Target volume per atom among crystals of four elements

Goal: a volume per atom of 24.575 Å³ ± 0.600 Å³ among 17 crystals of four elements. Candidates are calculated one by one (RPBE, GPAW). Known mean atomic mass of each candidate:

| candidate | structure | mean atomic mass (u) |
|---|---|---|
| TiSnPb2O6 | I4/m | 67.70 |
| K2TaNbO6 | P4/mmm | 44.80 |
| NaAgPdH4 | I-4m2 | 34.47 |
| ZnCdSeS | P3m1 | 72.21 |
| ScAlCu2O4 | P-3m1 | 32.88 |
| Mg2TiSiO6 | R3 | 22.06 |
| SrLi2HfGe2 | P-62m | 70.88 |
| AlGa2SbP2 | P3m1 | 58.36 |
| InAuPd3Sn | P3m1 | 124.96 |
| Li4Zn4As3P | P-43m | 45.42 |
| AlGa2BP4 | Pm | 37.64 |
| MgPbTeSe | P3m1 | 109.52 |
| AlGaCu2O4 | P-3m1 | 35.97 |
| Al4SbAs2P | Pm | 51.31 |
| Al5GaAs3P3 | Pmm2 | 43.53 |
| AlGa2SbAs2 | Imm2 | 73.01 |
| Al3GaSb2As2 | Fmm2 | 68.00 |

In earlier results for crystals of four elements, mean atomic masses and volumes per atom mostly rise together, a higher mean atomic mass going with a larger volume per atom. This guides the choice.

The first run, for K2TaNbO6, gives 13.344 Å³.

Too low. Next is AlGa2SbAs2, whose mean atomic mass is higher (73.01 u). Result: 26.547 Å³.

By a straight line through the last two results, the target lies at a mean atomic mass of about 68.80 u, so Al3GaSb2As2 (68.00 u) is next: 27.457 Å³.

Al3GaSb2As2 contradicts the rule of thumb, moving away from the target. The mean atomic mass is not all that counts, and the search goes on. To come down, the search turns to a lower mean atomic mass: Al4SbAs2P (mean atomic mass 51.31 u) yields 24.892 Å³.

This crystal is therefore the answer, found after four runs.